Goal: find the share of As replaced by P at which Al4SbAs3 (Amm2) has a lattice parameter a of 4.107 Å within 0.006 Å, using PBEsol calculations in GPAW 26.7.0. Runs are possible only at 0, 33.3, 66.7 and 100 %.

A first calculation at 66.7 % returns 4.027 Å. That is too low, and one run does not show which way to go, so a second run follows at 0 %. It gives 4.105 Å. This falls within the tolerance, so the search for 4.107 Å ends with two runs.